At what thickness of a film with (0001) faces does the mean nearest-neighbour distance of NbMo2 (CdI2 type) reach 2.6120 Å, within 0.0050 Å? Calculations with SevenNet-0 in SevenNet answer this question. The available runs are limited to 5.6, 8.4, 11.2 and 14 Å.

The search starts at 5.6 Å, where the value is 2.5305 Å. The opening run sat at one end of the range of settings. Its value is too low. This leaves only the settings on one side. The search continues with 8.4 Å, which yields 2.6110 Å. This meets the target of 2.6120 Å within the tolerance. The search stops after two runs.